**Locating the strain along [010] under uniaxial stress at which HfO2 (Pca2_1) attains a required uniaxial stress**

The aim here is to find the strain along [010] under uniaxial stress for which HfO2 (Pca2_1) has a uniaxial stress of 4.58 GPa, to within 0.60 GPa. Calculations were carried out with UPET at the PET-MAD-S 1.6+D3(BJ) level. Runs are available at -1.6, -0.8, +0.8 and +1.6 % and at no other settings.

Starting at +0.8 %, we obtain 2.77 GPa. The value obtained so far is too low. Since more stretching needs more tensile stress, the next run was made at +1.6 %, which gives 5.59 GPa. Neither +0.8 % nor +1.6 %, which are neighbours among the available settings, gives a result within the tolerance, although the target of 4.58 GPa lies between the two. The closer is +1.6 %, at 5.59 GPa. A straight-line estimate between the two results places the target at approximately +1.31 %.